I looked for the pressure at which the lattice parameter c of Si3P4 (P6_3/m) comes to 3.679 Å, within 0.001 Å, using PBE in GPAW 26.7.0. The available settings for runs are 0, 0.5, 1, 1.5 and 2 GPa, and no others.

At 1.5 GPa, the first run gives 3.665 Å.

The value so far is too low. Since pressure usually shortens the lattice parameters, the next run was 0.5 GPa, which gave 3.678 Å. This meets the target of 3.679 Å within the tolerance, and the search stops after two runs.